The runs below search 14 crystals that contain indium for one with a band gap of 0.61 eV, within 0.08 eV. Candidates are taken in turn, and each is calculated with r2SCAN in GPAW 26.7.0. The crystal structures used here had already been relaxed with PBEsol before these calculations were run. The table below gives the mean atomic mass of each candidate, which was already known before the search began.

| candidate | mean atomic mass (u) |
|---|---|
| In4SbP3 (I-42m) | 84.25 |
| Al4GaIn5As6P4 (Pm) | 66.26 |
| AlGa9In2N12 (Cm) | 43.84 |
| Y2InN3 (P-3m1) | 55.78 |
| Al2In3As5 (Imm2) | 77.30 |
| InAgI2 (I4/mcm) | 119.12 |
| InAuSb2 (P3m1) | 138.83 |
| Sc2InN3 (I4/mmm) | 41.13 |
| Al2InAs2P (Cm) | 58.27 |
| Al6GaInAs2P6 (Cm) | 42.63 |
| YInN2 (P4/mmm) | 57.94 |
| In3SbAs2 (I-4m2) | 102.68 |
| AlGaIn2Sb2As2 (Pmm2) | 89.96 |
| MgSc2In2CdO8 (Pm) | 41.73 |

Earlier results for crystals that contain indium show that those with a higher mean atomic mass mostly have a smaller band gap, and this guided the choice of candidates.

The first candidate is Al2In3As5, which gives 0.89 eV.

Since the value lies above the target, the search moves to a higher mean atomic mass and takes AlGaIn2Sb2As2 (89.96 u), which yields 0.25 eV.

According to a linear estimate based on the last two results, a mean atomic mass of about 82.84 u should meet the target. Of the remaining candidates, In4SbP3 lies closest at 84.25 u, and the calculation returns 0.65 eV.

That result matches the target of 0.61 eV, so this crystal is the one that was sought.